At what biaxial strain in the (001) plane does BaSnO3 (cubic perovskite) reach a mean nearest-neighbour distance of 2.2689 Å, within 0.0006 Å? I addressed this with a series of PBE calculations in ABINIT 10.8.3. Calculations can be carried out only at the following settings: -0.5, 0, +0.5 and +1 %.

My first run used −0.5 % and gave a value of 2.2585 Å.

Given that stretching a crystal usually moves its atoms apart, and that the value so far was too low, the appropriate next setting was +0.5 %. At this setting I found 2.2688 Å.

This lies within the tolerance around the target of 2.2689 Å, so I ended the search after two runs.